Screening crystals of space group Pm that contain nitrogen for a target band gap

The question is which of 13 crystals of space group Pm that contain nitrogen has a band gap of 1.26 eV, within 0.10 eV. The band gap is calculated for one candidate at a time with MS2 in VASP 6.6.1. The crystal structures had been relaxed beforehand with PBEsol, a different method from the one used here.

Already known for each candidate is the mean atomic mass, as listed here:

| candidate | mean atomic mass (u) |
|---|---|
| Ge5SnN8 | 42 |
| GeSn5N8 | 56 |
| HfSi4GeN8 | 34 |
| AlGa2BN4 | 29 |
| Sc2AlBN4 | 23 |
| CrW2Mo5N8 | 63 |
| Ge2SiN4 | 33 |
| SiGe4SnN8 | 39 |
| Y2AlBN4 | 34 |
| Si3Ge3N8 | 30 |
| AlGa3As3N | 59 |
| Si2GeN4 | 26 |
| Ge2SnN4 | 46 |

Previous results on crystals of space group Pm that contain nitrogen were used as a guide. For these, a higher mean atomic mass has mostly been accompanied by a smaller band gap.

A first calculation for Ge5SnN8 yields 1.79 eV.

This is too high, so a crystal with a higher mean atomic mass is taken next: Ge2SnN4, with a mean atomic mass of 46 u. It gives 1.32 eV.

The search therefore stops here, since this is the crystal that was sought.